Minimum direct gap among crystals that contain hafnium

Which of 16 crystals that contain hafnium has a minimum direct gap of 0.8 eV, within 0.1 eV? Candidates are calculated one by one with PBEsol in VASP 6.6.1. For each candidate, mean nearest-neighbour distance is already known from earlier calculations:

| candidate | structure | mean nearest-neighbour distance (Å) |
|---|---|---|
| Hf4ZnCdO10 | Amm2 | 2.0187 |
| HfSi2Ge4SnO16 | C2/m | 1.8678 |
| Ba4HfSnPb2O12 | P4/mmm | 2.2554 |
| HfPtGe | half-Heusler | 2.6413 |
| Sr3HfTi2O9 | Cmmm | 2.1029 |
| ZrHf3Se8 | P-42m | 2.6400 |
| SrHf2PbO6 | P-6m2 | 2.2218 |
| ZrHfS4 | P-4m2 | 2.5236 |
| HfSnO4 | P2_1/c | 2.0649 |
| Sc2Hf2O7 | Fd-3m | 2.0810 |
| Mg4HfSnO8 | P2/m | 2.0348 |
| ZrHfO4 | C2 | 1.9420 |
| Mg2HfTiO6 | Fm-3m | 2.0909 |
| ZrHfSnPbO6 | F-43m | 2.2242 |
| HfCdSi2O7 | C2 | 1.7233 |
| Hf3GeO8 | R-3 | 1.9661 |

For crystals that contain hafnium, a larger mean nearest-neighbour distance has mostly gone with a smaller minimum direct gap in earlier results. That trend steers the selection.

Starting with HfSnO4, the minimum direct gap comes out as 2.5 eV. Result too high. Next candidate ZrHfS4, mean nearest-neighbour distance 2.5236 Å, larger than before. Result 0.8 eV. Match found after two runs: this is the crystal that was sought.